The aim is to find the strain along [0001] under uniaxial stress that brings the refractive index at 589 nm of PbTe (NiAs type) to 6.122, within a tolerance of 0.020. The calculations are carried out with HSE06 in VASP 6.6.1. Calculations could be carried out only at the following settings: -2, -1, 0, +1 and +2 %.

At -1 %, the result was 5.937. As the value is too low and the direction is not yet known, a second point was calculated at 0 %. The result was 6.013. A straight line through the last two runs reaches the target at about +1.4 %. The nearest available setting, +1 %, gave 6.113. The target is thus met within the tolerance, and the search concludes.